Mean nearest-neighbour distance of HfSiC2 (R3m) as a function of thickness of a film with (11-20) faces

The thickness of a film with (11-20) faces at which the mean nearest-neighbour distance of HfSiC2 (R3m) equals 1.8936 Å, to within 0.0020 Å, is found by calculations in MACE with MACE-MPA-0+D3(BJ). The calculations are restricted to the settings 5, 6.6, 8.3 and 9.9 Å.

Starting at 8.3 Å gives 1.9263 Å.

Since the value exceeds the target and one run gives no direction, the next run is at 5 Å. The result is 1.8942 Å. This meets the target 1.8936 Å within the tolerance. The search ends, having taken two runs.